Which of 11 crystals that contain indium has a shear modulus of 9.5 GPa, within 2.0 GPa? Candidates are calculated one after another with PBEsol in VASP 6.6.1.

The table lists the mean nearest-neighbour distance for each candidate, known from earlier calculations.

| candidate | structure | mean nearest-neighbour distance (Å) |
|---|---|---|
| Al2InAs3 | Imm2 | 2.4816 |
| Al2InN3 | P3m1 | 1.9222 |
| LuScIn2N4 | P2/m | 2.2914 |
| LiIn2Ir | Heusler | 2.7914 |
| InTlI2 | P4/mmm | 3.5625 |
| AlGaIn2Sb4 | Pmm2 | 2.7071 |
| La3InO | Pm-3m | 2.7125 |
| AlIn5As5P | Pmm2 | 2.5564 |
| Ga4In3Sb7 | R3m | 2.6938 |
| AlIn5P6 | Pmm2 | 2.4828 |
| GaInP2 | P3m1 | 2.4054 |

Earlier results for crystals that contain indium show that those with a larger mean nearest-neighbour distance mostly have a lower shear modulus. This guides the choice among the candidates. Starting with LuScIn2N4 gives 103.7 GPa. With the result too high, InTlI2 is chosen for its larger mean nearest-neighbour distance of 3.5625 Å. It returns 9.4 GPa. With this result, the crystal sought has been found, and the search stops after two runs.